## Search over pressure for a chosen lattice parameter a of Al2GaB3N6 (P3m1)

Calculations with rev-vdW-DF2 in VASP 6.6.1 were used to find at which pressure the lattice parameter a of Al2GaB3N6 (P3m1) came to 2.796 Å, within 0.001 Å. The available settings were limited to 0, 2, 4 and 6 GPa, and no runs were made at other values.

At 0 GPa, the starting point, the result was 2.805 Å. 4 GPa was tried next and gave 2.787 Å. It had been chosen because the value was too high and because pressure usually shortens the lattice parameters.

A straight line through the last two runs reached the target at about 2.0 GPa. The nearest available setting, 2 GPa, gave 2.796 Å. This was within the tolerance, and the search ended.